The aim here is to find the biaxial strain in the (100) plane at which MgZnO2 (P-4m2) has a strain normal to the plane of -1.9 %, within 0.2 %, using CHGNet 0.3.0 calculations in the chgnet package. Calculations can be carried out only at -2, -1, +1 and +2 %, so any answer is restricted to these settings.

We start at -1 %, which gives 1.0 %. At this point the result is too high. It is known that a crystal that is stretched in a plane usually gets thinner across it, so the search moves to +2 %, obtaining -1.8 %. This lies within the tolerance, so the search ends.